## Finding the share of Sc replaced by Al at which Sc2O3 (R-3c) reaches a target lattice parameter a

We sought the share of Sc replaced by Al at which the lattice parameter a of Sc2O3 (R-3c) reaches 5.120 Å, within 0.030 Å, using PBE calculations in CP2K 2026.2. Within this study, runs can be made at 0, 25, 50, 75 and 100 % and at no other setting.

Starting from 75 %, we obtain 4.956 Å.

A second run at 25 %, made because the first value was too low and the direction not yet known, yields 5.233 Å.

From a straight line through the two most recent points, the target lies at roughly 45 %. At 50 %, the closest setting available, we obtain 5.107 Å.

This lies within the tolerance, and the search for 5.120 Å ended after three runs.